Among 14 crystals of space group Cm, the search is for a crystal with a volume per atom of 29.9 Å³, allowing 0.7 Å³. Each candidate's volume per atom is computed in turn with MACE-MPA-0 in MACE.

The candidates are listed below together with their mean atomic mass, which is known beforehand.

| candidate | mean atomic mass (u) |
|---|---|
| In4SbAs3 | 100.73 |
| Al2GaInSbAs3 | 73.13 |
| NiAuPdPt | 139.29 |
| In6Sb2AsP3 | 91.69 |
| Zn4Hg4Se3S5 | 91.32 |
| AlGa4InAs2P4 | 57.87 |
| MgGa2In2CdO8 | 45.27 |
| ZnCd5O6 | 60.29 |
| Al2Ga2PN3 | 33.30 |
| BiSb3Te4Se2 | 124.26 |
| ZnCd3Hg2O6 | 74.98 |
| Ge3Sn5 | 101.43 |
| TiNb2MoC2 | 58.94 |
| WSiGe | 94.85 |

For crystals of space group Cm, earlier work suggests a general tendency: where the mean atomic mass is higher, the volume per atom is mostly larger as well. The search makes use of this.

The first calculation, for TiNb2MoC2, yields 13.3 Å³. The result falls short of the target, and the search turns to a higher mean atomic mass. The choice is BiSb3Te4Se2, at 124.26 u, which yields 33.5 Å³. A linear estimate from the last two results gives a mean atomic mass of about 112.62 u. Ge3Sn5 is nearest among those left. Its mean atomic mass is 101.43 u, and it gives 30.4 Å³. This crystal fulfils the requirement, and no further candidates need to be examined.